This search concerns PbS (rock salt). We want its volume per atom to come to 27.346 Å³, within 0.007 Å³, by choosing the strain along [110] under uniaxial stress. Each setting is calculated with MACE-MPA-0 in MACE 0.3.16. The runs are limited to -0.5, 0, +0.5 and +1 %.

The first run is at -0.5 %. It gives 27.209 Å³.
The last result was too low. The next step follows from the fact that stretching a crystal usually gives it more volume. We therefore try +0.5 %. The run gives 27.305 Å³.
By a straight line through the last two points, the target lies at about +0.93 %. We run at +1 %, the nearest setting. This gives 27.349 Å³.
This value is close enough to the target. No further runs are needed.